## Finding the share of O replaced by S that gives CdO (rock salt) a set volume per atom

We want the share of O replaced by S at which the volume per atom of CdO (rock salt) reaches 17.198 Å³, within 0.400 Å³. MACE-MPA-0 calculations in MACE answer this. We restrict the search to the settings we can compute, which are 0, 25, 50, 75 and 100 %.

Run one uses 25 % and yields 15.327 Å³. Too low. To find the direction we need a second point. At 75 % the result is 18.995 Å³. A straight line through the last two runs reaches the target at about 51 %. The nearest available setting is 50 %. It gives 17.001 Å³. The result is within the tolerance, so no further run is needed.